Which of 10 crystals of four elements has an effective electron mass of 1.087 mₑ, within 0.040 mₑ? Each candidate is calculated in turn. The calculations use PBEsol in VASP 6.6.1. Earlier calculations supply the band gap. The table gives it for every candidate.

```
candidate   structure  band gap (eV)
ZnSiSbAs           Pc           0.53
MgZn4Hg3S8        R3m           0.79
Zn2GaAgS4        Ama2           0.36
BeCd3Se2S2       P3m1           0.84
HfTi2Pb3O9       P4mm           1.59
AlGaAg2Se4        I-4           0.65
NaLaZr2O6        Imm2           3.77
BaSr2Sn3O9     P4/mmm           1.10
CaCdMo2O8         I-4           2.67
SrZr2PbO6        Pmm2           3.36
```

Among crystals of four elements, a larger band gap mostly goes with a larger effective electron mass. Earlier results show this. The choice of candidate follows from it.

A first calculation for BeCd3Se2S2 gives 0.124 mₑ. That is too low. The next candidate has a larger band gap. It is NaLaZr2O6, with a band gap of 3.77 eV. It gives 1.094 mₑ. It matches the target of 1.087 mₑ. The search stops after two runs.